To find which of 11 crystals of space group P4/nmm came to a density of 6.939 g/cm³, within 0.500 g/cm³, candidates were calculated singly in UPET 0.3.1 with PET-OMAD-S. For all candidates, the mean atomic mass was known beforehand:

```
candidate  mean atomic mass (u)
NaMgSb                    56.35
AuRh                     149.94
AlWN                      74.94
Ti2Pd                     67.38
NaGaSi                    40.27
NaMgBi                    85.42
RuWN                      99.64
InCd                     113.61
BaAgSF                    74.06
LiAgSb2                   89.58
NaMgAs                    40.74
```

The choice of candidates followed earlier results for crystals of space group P4/nmm, in which a higher mean atomic mass mostly came with a higher density. For the first candidate, NaMgAs, the result was 2.970 g/cm³. The value lay below the target, so Ti2Pd, with a higher mean atomic mass (67.38 u), followed. It gave 7.088 g/cm³. The search ended here, since this was the crystal that had been sought.